# Identification of a crystal of prescribed bulk modulus among crystals of three elements

The question is which of 12 crystals of three elements has a bulk modulus of 92.1 GPa, within 5.0 GPa. Candidates were calculated one after another with PET-OMat-S using UPET. For each candidate, the mean nearest-neighbour distance is known from previous calculations and is shown in the table below.

```
candidate          mean nearest-neighbour distance (Å)
CdFe3Sn (R3m)                                     2.57
CoNiPt2 (Pmmm)                                    2.65
NbVSi2 (R-3m)                                     2.48
Fe5Co2Ni3 (P2/m)                                  2.50
CoAg2Sn2 (P-6m2)                                  2.68
Hf3MoN2 (Cc)                                      2.19
Mn3Zn2In (P4/mmm)                                 2.68
GaBN2 (P3m1)                                      1.66
TiNi6Si4 (P-6m2)                                  2.30
Na3AuCl4 (I4/mmm)                                 2.79
NiCu2Ru (P4/mmm)                                  2.54
LaIn2Ni (Cmmm)                                    2.78
```

Earlier results for crystals of three elements show that those with a larger mean nearest-neighbour distance mostly have a lower bulk modulus. This relation was used to guide the choice of candidates. The calculation for GaBN2, taken first, gave 227.8 GPa. As the value exceeded the target, NbVSi2, whose mean nearest-neighbour distance is larger at 2.48 Å, was calculated next and gave 152.2 GPa. A crystal with a larger mean nearest-neighbour distance was needed after this high value, and LaIn2Ni, at 2.78 Å, was calculated, giving 68.6 GPa. As the value fell short of the target, CoAg2Sn2, whose mean nearest-neighbour distance is smaller at 2.68 Å, was calculated next and gave 91.2 GPa. Since the result corresponds to the target of 92.1 GPa, this crystal was taken as the one sought.